For AlInAsP (Pmm2), we seek the pressure giving a band gap of 0.974 eV, with a tolerance of 0.007 eV, from PBE calculations carried out in VASP 6.6.1. Calculations are available only at 0, 0.5, 1 and 1.5 GPa.

Starting at 0 GPa, we obtain 0.886 eV.
At the extreme setting the first result was too low, which leaves settings on one side only. The next run, at 1 GPa, gave 0.977 eV.
The target of 0.974 eV is thus met within the tolerance, and the search stops here.
Between the runs, interpolation gives about 0.967 GPa for a value of exactly 0.974 eV.